## A screen of films with (0001) faces that contain indium by surface energy

In this part we want to find which of 9 films with (0001) faces that contain indium has a surface energy of 0.24 J/m², within 0.03 J/m². The surface energy is calculated for one candidate at a time with PET-OMat-S in UPET.

For each candidate, the mean nearest-neighbour distance is known from previous calculations:

| candidate | crystal structure | film | mean nearest-neighbour distance (Å) |
|---|---|---|---|
| GaInO3(0001) | R-3 | 14.3 Å | 2.01 |
| In2S3(0001) | R-3c | 8.8 Å | 2.61 |
| In2Pt3(0001) | P6_3/mmc | 20.6 Å | 2.76 |
| In3Ni2(0001) | P-3m1 | 5.4 Å | 2.66 |
| Li5In4(0001) | P-3m1 | 8.8 Å | 2.87 |
| In3Cd(0001) | P6_3/mmc | 10.8 Å | 3.29 |
| In(0001) | R-3m | 22.7 Å | 3.35 |
| LiIn2(0001) | CdI2 type | 14.4 Å | 3.04 |
| In2O3(0001) | R-3c | 9.8 Å | 2.10 |

Among films with (0001) faces that contain indium, earlier results show that a lower surface energy is mostly found where the mean nearest-neighbour distance is larger. This guided our choice. For In3Ni2(0001), our first candidate, we get a surface energy of 0.86 J/m². The result is too high. In(0001), with a mean nearest-neighbour distance of 3.35 Å, is a candidate with a larger mean nearest-neighbour distance, and it gives 0.25 J/m². Since this is within the tolerance of the target, we can stop here.